## Finding the right biaxial strain in the (001) plane for a target mean nearest-neighbour distance of Ti2N (I4_1/amd)

At what biaxial strain in the (001) plane is the mean nearest-neighbour distance of Ti2N (I4_1/amd) equal to 2.057 Å, within 0.003 Å? We settle this with GFN1-xTB calculations in tblite 0.8.0. In this set of calculations, runs are possible at -1, 0, +1 and +2 % and nowhere in between.

At 0 %, the first result is 2.080 Å. We are too high at the moment. Recall that stretching a crystal usually moves its atoms apart. Following that, we try -1 % next, which gives 2.059 Å. That meets the target, so we stop after two runs.